**Screening films with (110) faces for a particular electron affinity**

Here, 11 films with (110) faces are candidates for an electron affinity of 4.8 eV, with a tolerance of 0.1 eV. Their electron affinities are calculated singly with HSE06@PBE, run in GPAW, until one fits. Before these calculations, the structures were relaxed with a different method, PBEsol.

The table below lists the candidates together with their band gap, as obtained in earlier calculations.

```
candidate        crystal structure                     film  band gap (eV)
GaP(110)               zinc blende                    7.7 Å            1.9
Mg2Si(110)            antifluorite                   11.2 Å            0.7
CsRbCl2(110)                P4/mmm                   10.1 Å            5.8
HfSiO4(110)                  F-43m                    8.7 Å            2.5
InP(110)               zinc blende                    4.2 Å            2.4
Ca3BN3(110)                 P4/mmm                   10.0 Å            1.7
GaPO4(110)                  C222_1                    5.0 Å            6.4
Mg2BeSi3N6(110)                  –  10 Å, Be at the surface            4.2
BP(110)                zinc blende                    8.0 Å            1.4
KInS2(110)                   I-42d                    7.6 Å            3.2
CsBr(110)                CsCl type                   18.0 Å            5.1
```

For films with (110) faces, earlier work suggests a general tendency: where the band gap is larger, the electron affinity is mostly smaller. The search makes use of this.

The first candidate is Mg2BeSi3N6(110), whose electron affinity comes out as 3.0 eV.

With the value below the target, BP(110) is chosen for its smaller band gap of 1.4 eV. Its result is 4.7 eV.

This crystal fulfils the requirement, and no further candidates need to be examined.